This part records a search among 12 crystals that contain gold for a bulk modulus of 74.5 GPa, within 5.0 GPa. Each candidate was calculated on its own with PBEsol in the unnamed code. Each candidate's volume per atom is known from earlier calculations and is given in the following table.

| candidate | volume per atom (Å³) |
|---|---|
| CoCu2Au3Sn6 (P-3m1) | 19.96 |
| LaAuSi (P6_3mc) | 22.61 |
| Au2Pb (I4_1/amd) | 20.97 |
| Cu2AuSn (Amm2) | 15.64 |
| Nb8Au (I4/mmm) | 17.47 |
| AuPb (NiAs type) | 24.80 |
| RbAuI2Br (P-1) | 36.97 |
| InAu5 (R32) | 17.58 |
| AuSnAs (C2) | 24.18 |
| MnAlFeAu (F-43m) | 13.45 |
| NaAuPb (Fmmm) | 24.04 |
| ZrAu2 (I4/mmm) | 18.26 |

Among crystals that contain gold, the earlier calculations mostly pair a larger volume per atom with a lower bulk modulus. I applied this rule only to crystals that contain gold when choosing the next candidate.

First I calculated LaAuSi and got 94.5 GPa. The result was above the target, so the next run was AuPb, with its larger volume per atom of 24.80 Å³. It gave 73.9 GPa. Since this result is within the tolerance, I stopped here. This is the crystal the search was for.